**Volume per atom of Al3NiRu2 (Pmmm) as a function of strain along [100] under uniaxial stress**

This section determines, by r2SCAN+rVV10 calculations in the unnamed code, the strain along [100] under uniaxial stress that brings the volume per atom of Al3NiRu2 (Pmmm) to 12.745 Å³ within 0.007 Å³. The set of permitted settings is restricted to 0, +0.75, +1.5 and +2.25 %.

At 0 % the calculation yields 12.703 Å³. The setting +0.75 % is chosen next, since the value so far is too low and stretching a crystal usually gives it more volume. The calculation at +0.75 % gives 12.746 Å³. The deviation from 12.745 Å³ is within the tolerance. The search is complete after two runs. Exact 12.745 Å³: about +0.733 %, by interpolation between runs.